# Locating a chosen minimum direct gap among crystals of space group C2/c

The search concerns 13 crystals of space group C2/c, and the goal is a minimum direct gap of 3.0 eV, within 0.1 eV. With PBE in GPAW, the candidates are calculated one at a time.

The table that follows lists the mean nearest-neighbour distance of each candidate, taken from earlier calculations.

| candidate | mean nearest-neighbour distance (Å) |
|---|---|
| Zn2As3I | 2.53 |
| CaMn2O4 | 1.97 |
| AlTlH4 | 1.85 |
| NaLiGe2 | 2.58 |
| ZnGeO3 | 1.82 |
| BaS2 | 2.48 |
| GeSnO3 | 1.86 |
| Mg3Al2N4 | 1.99 |
| Si2SnO6 | 1.68 |
| Al2SiO5 | 1.80 |
| Cu2Te | 2.51 |
| Si5C3 | 1.83 |
| Si2Ge | 2.38 |

Earlier results for crystals of space group C2/c show that those with a larger mean nearest-neighbour distance mostly have a smaller minimum direct gap. This trend guides the choice of candidates. The search starts with ZnGeO3. Its minimum direct gap is 2.2 eV. Since the value falls short of the target, the search moves to Si2SnO6, whose mean nearest-neighbour distance of 1.68 Å is smaller. Its result is 3.1 eV. Since this falls within the tolerance, the search is complete and this crystal is the answer.